Our goal is a formation energy of −1.12 eV/atom, within 0.04 eV/atom, among 12 crystals that contain indium. We compute the formation energy of one candidate after another with RPBE in VASP 6.6.1.

The next table collects the mean nearest-neighbour distance for each candidate, as found in earlier calculations.

```
candidate           mean nearest-neighbour distance (Å)
AlInAsP (P3m1)                                    2.521
ScAl2InN4 (R3m)                                   2.165
VInSi2O8 (I-4m2)                                  1.723
GaInSb2 (P3m1)                                    2.777
InP (zinc blende)                                 2.605
Al5InN6 (P31m)                                    1.930
ScInN2 (P4/mmm)                                   2.319
GaInTe2 (P4/mmm)                                  3.085
GaInBiP (P3m1)                                    2.662
Sc3In2N5 (I4/mmm)                                 2.269
Al2GaInSb4 (P-4m2)                                2.748
GaInSbP (P3m1)                                    2.624
```

For crystals that contain indium, earlier results link a larger mean nearest-neighbour distance to a higher formation energy in most cases. We let this steer the search.

1. We start with GaInTe2, whose formation energy comes out at −0.24 eV/atom.
2. We need a lower value, so we choose AlInAsP, with a smaller mean nearest-neighbour distance of 2.521 Å. Its result is −0.34 eV/atom.
3. That is too high, so we turn to a crystal with a smaller mean nearest-neighbour distance: ScAl2InN4, with 2.165 Å. It gives −0.71 eV/atom.
4. A straight line through the last two results puts the target at a mean nearest-neighbour distance of about 1.771 Å. Of the candidates left, VInSi2O8 comes nearest (1.723 Å), and it gives −1.95 eV/atom.
5. We fit a straight line to the last two results and read off a mean nearest-neighbour distance of about 2.019 Å. Next is Al5InN6, whose mean nearest-neighbour distance of 1.930 Å is closest. It gives −0.99 eV/atom.

After five runs, we stop the search. The rule and the results point to a mean nearest-neighbour distance between 1.723 Å and 1.930 Å, and no candidate we have not yet tried lies in that window. Al5InN6 comes closest, with −0.99 eV/atom.